Searching crystals of space group Cm for a wanted band gap

Goal: a band gap of 2.031 eV, within 0.070 eV, among 12 crystals of space group Cm. Method: MVS in VASP, applied to one candidate after another. Structure relaxation was done separately, with HSE06.

The mean atomic mass is available for all candidates:

```
candidate,mean atomic mass (u)
Ag3Te2C3SN3,57.4
MgVPO6,22.5
Ag3TeC3S2N3,49.4
Al2GaCd3Sb3Te3,100.7
MgNbVO6,29.3
GaCdCuS3,57.0
ZnGaCuS3,49.1
MgVSbO6,32.6
Ag2HgSiTe3Se,113.3
MgTaVO6,39.1
Ag2HgSiTe3S,107.4
Ag2HgSiTe3O,105.4
```

Earlier results for crystals of space group Cm show a trend. Those with a higher mean atomic mass mostly have a smaller band gap. We use this to guide the choice.

The first candidate is MgVSbO6. Its band gap comes out as 2.274 eV. Above the target, so we move to a higher mean atomic mass. MgTaVO6 (39.1 u) yields 2.898 eV. The rule of thumb does not hold for MgTaVO6. Its result moved away from the target. Clearly, the mean atomic mass is not the only factor. We are above the target. We pick a crystal with a higher mean atomic mass. That is Ag3Te2C3SN3, with 57.4 u, and it gives 2.738 eV. The result is too high. Al2GaCd3Sb3Te3 has a higher mean atomic mass, namely 100.7 u. It comes out at 2.029 eV. That crystal meets the target of 2.031 eV. The search ends after four runs.